This section finds the biaxial strain in the (11-20) plane that gives LiNbO3 (R3c) a volume per atom of 10.72 Å³. The tolerance is 0.01 Å³. r2SCAN calculations in the unnamed code are used. Calculations can be done at -1, -0.5, 0, +0.5 and +1 % only.

We start at -1 %. The result is 10.44 Å³. The last result is too low, and stretching a crystal usually gives it more volume. The next setting is -0.5 %. It yields 10.51 Å³. Drawing a straight line through the last two results gives about +1.00 %. At +1 %, the nearest setting, the result is 10.73 Å³. This value is within the tolerance of the target. The search took three runs in total.